**Matching a chosen Young's modulus within crystals that contain aluminium**

This search goes through 10 crystals that contain aluminium one at a time, calculating the Young's modulus with PET-OMAD-S in UPET 0.3.1, until one reaches 207 GPa within 10 GPa. Values of mean nearest-neighbour distance already calculated for the candidates:

| candidate | structure | mean nearest-neighbour distance (Å) |
|---|---|---|
| TaAl2B6 | R-3m | 1.951 |
| Y6AlGaN8 | C2/m | 2.312 |
| AlNi | Pmmn | 2.460 |
| AlIn4As3P2 | Cm | 2.512 |
| Al2CuAg | Cm | 2.642 |
| Al2Ga2P3N | Amm2 | 2.138 |
| AlB3N4 | Cm | 1.597 |
| Nb6AlP | Pm-3 | 2.588 |
| ScAlPd2 | Heusler | 2.730 |
| Nb3Al3N8 | R-3m | 1.972 |

Among crystals that contain aluminium, a larger mean nearest-neighbour distance has mostly gone with a lower Young's modulus in earlier results. The search uses this as a guide.

1. The calculation for ScAlPd2, the first candidate, gives 96 GPa.
2. The value falls short, so we pick AlIn4As3P2, with a smaller mean nearest-neighbour distance of 2.512 Å. Result: 74 GPa.
3. The rule of thumb fails for AlIn4As3P2, whose result is further off than before. So more than mean nearest-neighbour distance is at work here. Carrying on. Since that is too low, Al2Ga2P3N is run next for its smaller mean nearest-neighbour distance (2.138 Å). It gives 129 GPa.
4. The last two results, joined by a straight line, point to a mean nearest-neighbour distance of about 1.608 Å. Running AlB3N4 (1.597 Å), the nearest remaining, gives 516 GPa.
5. A straight line through the last two results puts the target at a mean nearest-neighbour distance of about 2.029 Å. Of those left, Nb3Al3N8 (1.972 Å) is nearest, and it gives 205 GPa.

That matches the target of 207 GPa. Search closed after five runs.